Which of 9 crystals of space group R3m that contain sulfur has a mean nearest-neighbour distance of 2.564 Å, within 0.010 Å? The mean nearest-neighbour distance is calculated for one candidate at a time with r2SCAN in VASP.

For every candidate, the mean atomic mass is known in advance:

```
candidate,mean atomic mass (u)
GaInS2,62.17
InCdPS,72.57
ZnIn4As4S,85.64
Mg2Zn2SeS3,44.32
ZnS,48.72
InCdSbS,95.26
InCdAsS,83.55
AlCuS2,38.66
SnPbTeS,121.39
```

In earlier results for crystals of space group R3m that contain sulfur, those with a higher mean atomic mass mostly also had a larger mean nearest-neighbour distance. This trend is used to decide which candidate to try next.

We start with SnPbTeS. Its mean nearest-neighbour distance comes out as 2.993 Å. The value is too high. We move to a lower mean atomic mass and take InCdPS (72.57 u), which gives 2.536 Å. The straight line through the two latest results reaches the target at a mean atomic mass near 75.56 u, so InCdAsS, at 83.55 u the nearest remaining choice, is calculated next. It gives 2.573 Å. This crystal is the one that was looked for, so the search ends here.